Progress report: searching crystals of space group P1 that contain sulfur for a chosen electronic permittivity

We are looking for a crystal among 10 crystals of space group P1 that contain sulfur whose electronic permittivity is 6.132, to within 0.200. Each candidate is calculated with r2SCAN in the unnamed plane-wave code, one after the other.

The table below lists the band gap of each candidate, taken from earlier calculations.

| candidate | band gap (eV) |
|---|---|
| Li2AlInSeS3 | 3.2 |
| In2Se2S | 1.7 |
| Ag2H6SeSO10 | 2.3 |
| In4Se5S | 1.6 |
| GeSnSeS3 | 2.3 |
| GaAg2BSeS3 | 1.9 |
| GeSn3Se2S6 | 2.2 |
| Na2H6SeSO10 | 4.8 |
| GaAg2BSe3S | 1.6 |
| Ge3SnSe2S6 | 2.4 |

Earlier results for crystals of space group P1 that contain sulfur show that those with a larger band gap mostly have a lower electronic permittivity. We use this to guide the choice of candidates.

Our first calculation was for GaAg2BSe3S. Its electronic permittivity is 7.631.

The result is above the target, which points to a crystal with a larger band gap. Next is Ge3SnSe2S6 (2.4 eV), giving 5.540.

A linear estimate from the two most recent results gives a band gap of about 2.2 eV. The nearest remaining crystal is GeSn3Se2S6, with 2.2 eV, and it gives 5.382.

For GeSn3Se2S6 the value went the wrong way, which shows that the band gap alone does not decide the outcome. Since the value is too low, we picked In2Se2S, which has a smaller band gap of 1.7 eV. The result is 6.204.

With this value inside the tolerance, the search is complete and this crystal is the answer.